Volume per atom of BaZnPdAs2 (C2/m) as a function of biaxial strain in the (001) plane

The question here is at which biaxial strain in the (001) plane the volume per atom of BaZnPdAs2 (C2/m) comes within 0.030 Å³ of 21.989 Å³. I answered it with PET-OMAD-S calculations in UPET. Calculations are possible at 0, +0.8, +1.6 and +2.4 % only, and at no other setting.

My first run was at 0 %, and the result is 21.562 Å³. So far the value is too low. Since stretching a crystal usually gives it more volume, I moved to +0.8 %, which gives 21.781 Å³.

A straight line through the last two runs reaches the target at about +1.56 %. The nearest setting available is +1.6 %, which gives 22.005 Å³. That result lies close enough to the target of 21.989 Å³, and the search stops after three runs.